To find an ionisation energy of 4.748 eV, within 0.100 eV, among 11 films with (11-20) faces, I ran PBE calculations in Quantum ESPRESSO 7.5 for one candidate after another. Listed here is the band gap of each candidate, as obtained in earlier calculations.

```json
[
  {"candidate": "In2BAs3(11-20)", "crystal structure": "P3m1", "film": "4.1 Å", "band gap (eV)": 1.466},
  {"candidate": "GaCuO2(11-20)", "crystal structure": "P6_3/mmc", "film": "4.5 Å", "band gap (eV)": 0.580},
  {"candidate": "GeSnTeSe(11-20)", "crystal structure": "R3m", "film": "8.5 Å", "band gap (eV)": 0.761},
  {"candidate": "LuAlO3(11-20)", "crystal structure": "R3c", "film": "10.5 Å", "band gap (eV)": 3.752},
  {"candidate": "NaS(11-20)", "crystal structure": "P6_3/mmc", "film": "4.5 Å", "band gap (eV)": 1.770},
  {"candidate": "La2AgIrSb2(11-20)", "crystal structure": "R3m", "film": "4.7 Å", "band gap (eV)": 0.618},
  {"candidate": "Al2O3(11-20)", "crystal structure": "R3m", "film": "10.6 Å", "band gap (eV)": 3.291},
  {"candidate": "Al2CS(11-20)", "crystal structure": "P3m1", "film": "3.5 Å", "band gap (eV)": 1.810},
  {"candidate": "NaBiTe2(11-20)", "crystal structure": "R-3m", "film": "6.8 Å", "band gap (eV)": 0.425},
  {"candidate": "AlGaAsN(11-20)", "crystal structure": "P3m1", "film": "7.1 Å", "band gap (eV)": 0.861},
  {"candidate": "CdHgTeSe(11-20)", "crystal structure": "R3m", "film": "4.6 Å", "band gap (eV)": 1.560}
]
```

For films with (11-20) faces, previous results indicate that the band gap and the ionisation energy tend to rise together: where the band gap is larger, the ionisation energy is mostly higher as well. This informs the order of candidates.

The calculation for In2BAs3(11-20), the first candidate, gives 5.244 eV. That is too high, so the next candidate should have a smaller band gap: AlGaAsN(11-20), at 0.861 eV. It gave 4.867 eV. Draw a straight line through the last two points. It reaches the target at a band gap of roughly 0.670 eV. La2AgIrSb2(11-20), at 0.618 eV, is the closest match left. It gives 3.356 eV. A linear estimate from the last two points places the target near a band gap of 0.842 eV. The closest remaining candidate is GeSnTeSe(11-20), at 0.761 eV, which yielded 4.779 eV. The result agrees with 4.748 eV, which identifies this crystal as the one sought.